## How to screen crystals of space group P4/mmm for a target maximum zone-centre phonon frequency without LO shift

Here we look for a crystal with a maximum zone-centre phonon frequency without LO shift of 376.8 cm⁻¹, within 9.0 cm⁻¹, among 9 crystals of space group P4/mmm. One candidate at a time is calculated with WC using SIESTA 5.4.2.

Before we start, let's look at the bulk modulus of each candidate, as found in earlier calculations.

| candidate | bulk modulus (GPa) |
|---|---|
| Cs2AuBiBr6 | 26.6 |
| CsPbBr2Cl | 23.7 |
| YScN2 | 179.3 |
| Y2ZnRh | 88.7 |
| TiIn | 107.5 |
| Pb2SeS | 55.8 |
| SrCaPI | 40.6 |
| TiGa | 123.8 |
| TiAl | 119.7 |

Since earlier results for crystals of space group P4/mmm show that a higher bulk modulus mostly comes with a higher maximum zone-centre phonon frequency without LO shift, the bulk modulus gives us a hint about where to look.

As a first try, TiIn gives 238.9 cm⁻¹. That falls short, so the next candidate is YScN2, with a higher bulk modulus of 179.3 GPa. Its result is 528.4 cm⁻¹. A straight line through the last two results puts the target at a bulk modulus of about 141.7 GPa. Among the crystals left, TiGa comes nearest (123.8 GPa), and it gives 264.8 cm⁻¹. After three runs, it is time to take stock. The rule behind the search, together with the results we have, places the wanted bulk modulus between 123.8 GPa and 179.3 GPa. No candidate that is still untried lies in that range. Of everything computed, TiGa came nearest, at 264.8 cm⁻¹.